### BN (zinc blende): adjusting thickness of a film with (110) faces to reach a given band gap

This entry determines, by PBE calculations in ABINIT 10.8.3, the thickness of a film with (110) faces at which BN (zinc blende) attains a band gap of 2.32 eV within 0.04 eV. For this question I am restricted to runs at 3.8, 6.4, 9 and 11.5 Å.

I start at 11.5 Å and obtain 2.51 eV. The first run used a setting at one end of the available range, and its result was too high. Only the settings on one side of it are left, so I run 6.4 Å next. It gives 2.23 eV.

With the target enclosed by the runs at 6.4 Å and 11.5 Å, I take 9 Å from the interval between them and obtain 2.34 eV. The result falls inside the tolerance, and I stop the search at this point.